The task is to find the share of S replaced by Te at which CdS (wurtzite) has a Young's modulus of 39.2 GPa, to within 0.4 GPa. I use PBEsol in VASP for the runs. Calculations can be run at 0, 25, 50, 75 and 100 %, but not at values in between or beyond these.

At 100 %, the first calculation yields 36.7 GPa.

Because the first run, at the end of the range, gave a value that was too low, I could only move in one direction. I chose 50 % and obtained 39.1 GPa. The search is complete after two runs, as the result falls within the tolerance.